Target minimum direct gap in crystals of three elements

Using HSEsol in the unnamed code, the minimum direct gap is calculated for candidates from 14 crystals of three elements in turn until one lies within 0.100 eV of 2.295 eV. Geometries come from a prior relaxation with PBE+D3(BJ).

Each candidate's mean atomic mass is known beforehand and is given in the table below.

```
candidate         mean atomic mass (u)
Zn2AsBr (R3m)                    71.40
Mo2Se3S (P-6m2)                  76.81
CrWO6 (Pm)                       41.48
MoTeS (R3m)                      85.20
AlCuCl4 (P2/m)                   38.72
Ta2Mo2O11 (R-3m)                 48.65
CrMoS4 (P-6m2)                   46.03
AlB5N6 (P-6m2)                   13.76
GaCuCl4 (P2/m)                   45.84
WSeS (R3m)                       98.29
ZnGa2S4 (R-3m)                   47.58
Ga3InSe4 (P3m1)                  79.98
Zr3HfSe8 (P-3m1)                 90.33
WMoO4 (Cm)                       57.30
```

The candidates are crystals of three elements. For such crystals of three elements, earlier results link a higher mean atomic mass with a smaller minimum direct gap in most cases. The choice relies on this link.

Starting with ZnGa2S4, the result is 2.189 eV. Since the value is below the target, a crystal with a lower mean atomic mass is chosen next. This is GaCuCl4 (45.84 u), which gives 2.263 eV. The value falls inside the tolerance. This is the crystal the search was for.